**Worked example: the pressure at which Sr2ZrTiO6 (P4/mmm) reaches a given band gap**

At what pressure does the band gap of Sr2ZrTiO6 (P4/mmm) reach 2.49 eV, to within 0.01 eV? We answer this with calculations using LAK in VASP. Before these calculations were made, each structure was relaxed using PBEsol. Only the settings 0, 1.5, 3 and 6 GPa can be computed. Intermediate values are not available.

We begin at 6 GPa and obtain 2.55 eV. The opening run, at an extreme setting, gave too high a value. That leaves settings on a single side. Next is 3 GPa, with a result of 2.50 eV. This is within the tolerance, so the search stops here.